Our aim is to find the biaxial strain in the (010) plane at which SrBiIO2 (Cmcm) has an in-plane stress of 0.6 GPa, within 0.1 GPa. To this end we carry out a series of PBEsol calculations in VASP. The only settings at which we can run the calculation are -1, -0.5, +0.5 and +1 %.

The first run, at -0.5 %, gives -0.6 GPa.

To correct a value that is too low, we use the fact that more stretching needs more tensile stress. It points to +0.5 % as the next setting, for which we find 0.6 GPa. With 0.6 GPa at +0.5 %, the target of 0.6 GPa is reached, and the search ends after two runs.